# Searching crystals of four elements for a given Debye temperature

The aim is to find, among 11 crystals of four elements, one with a Debye temperature of 522.70 K (tolerance 10.00 K). Each candidate is calculated in turn with SevenNet-0 in SevenNet.

Known beforehand for each candidate is its mean atomic mass:

| candidate | structure | mean atomic mass (u) |
|---|---|---|
| TiZnCu2Se4 | I-42m | 70 |
| BaZrNi2Sb2 | R3m | 98 |
| Ti2Pd2SiGe | Pmn2_1 | 68 |
| Li2MgSnSe4 | Pc | 59 |
| MgZnCd3O5 | Cm | 51 |
| Ba3HfTi2O9 | P-3m1 | 55 |
| NiPd2IrGe2 | P2_1/m | 102 |
| Hf2SiGeO8 | I-4 | 49 |
| Ga6SbAsP4 | Cm | 62 |
| NaLaHf2O6 | P4/mmm | 61 |
| AlIn3Bi2P2 | P1 | 106 |

Among crystals of four elements, a higher mean atomic mass has mostly gone with a lower Debye temperature in earlier results, so the search uses that. The first run, for Ti2Pd2SiGe, gives 284.15 K. Too low, so next a crystal with a lower mean atomic mass: Hf2SiGeO8 (49 u), which gives 520.73 K. This crystal meets the target within the tolerance. Total: two runs.